Using PBEsol in VASP 6.6.1, we look for the biaxial strain in the (001) plane at which MnAlCo2 (Heusler) reaches a magnetocrystalline anisotropy per volume of -0.24 MJ/m³, allowing 0.04 MJ/m³ either way. Only a fixed set of settings is available for runs, namely -1.5, -0.75, 0, +0.75 and +1.5 %.

We start at 0 % and get 0.00 MJ/m³. That is too high, and from one run we cannot tell which way to go, so the second run is at +1.5 %. It gives -0.41 MJ/m³.

Drawing a straight line through the last two results puts the target near +0.88 %. We run the closest setting, +0.75 %, and get -0.22 MJ/m³. This falls inside the tolerance, so the search is finished.